At which biaxial strain in the (001) plane does HfVCoSi2 (I-4m2) have a density of states at the Fermi level of 0.634 states/eV per atom, within 0.008 states/eV per atom? The calculations below, done with PBEsol in GPAW, answer this. We can only run the calculations at -1, -0.5, 0, +0.5 and +1 %.

The first setting is +0.5 %. The result is 0.659 states/eV per atom.

This is above the target, and the direction is not yet known. A second run at +1 % gives 0.727 states/eV per atom.

The last step went the wrong way, so the next run is at 0 %, on the other side. It gives 0.618 states/eV per atom.

Between the neighbouring settings 0 % and +0.5 %, the result crosses 0.634 states/eV per atom, but neither one is within the tolerance. So no available setting meets the target. The closest result is 0.618 states/eV per atom, from 0 %. Linear interpolation puts 0.634 states/eV per atom at about +0.20 %.

Below is each run mentioned so far, in the sequence in which it was carried out.

| strain (%) | DOS at the Fermi level (states/eV per atom) |
|---|---|
| 0.5 | 0.659 |
| 1 | 0.727 |
| 0 | 0.618 |